## Search among crystals that contain hydrogen for a set effective hole mass

Among 9 crystals that contain hydrogen, we look for an effective hole mass of 0.40 mₑ within 0.03 mₑ, calculating one candidate after another with PBEsol in FLEUR MaX-R8.1. All crystals entered the calculations in structures previously relaxed with r2SCAN.

Earlier calculations already provide the band gap for every candidate, listed here.

```
candidate  structure  band gap (eV)
Cd4H5F3        P-43m            0.6
PbHCl         P4/nmm            1.6
Rb2CaH4       I4/mmm            3.1
Li2HCl          R-3m            3.9
La2HSeSF        P3m1            1.8
La2HSe2F       P-6m2            1.7
La2HS2F        P-6m2            1.9
Cd2HF3         Pn-3m            2.6
SrAlSnH         P3m1            0.6
```

Among crystals that contain hydrogen, a larger band gap has mostly gone with a larger effective hole mass in earlier results, and the search uses this as a guide. We begin with Li2HCl, which gives 0.75 mₑ. Since the value is above the target, we turn to Rb2CaH4, with a smaller band gap of 3.1 eV. It returns 1.47 mₑ. Contrary to the rule of thumb, the result for Rb2CaH4 is further from the target. So the band gap does not fully determine the outcome. The search goes on. To bring the value down, the next candidate has a smaller band gap. This is Cd4H5F3 at 0.6 eV, giving 0.40 mₑ. That meets the target of 0.40 mₑ within the tolerance. The search ends here, after three runs.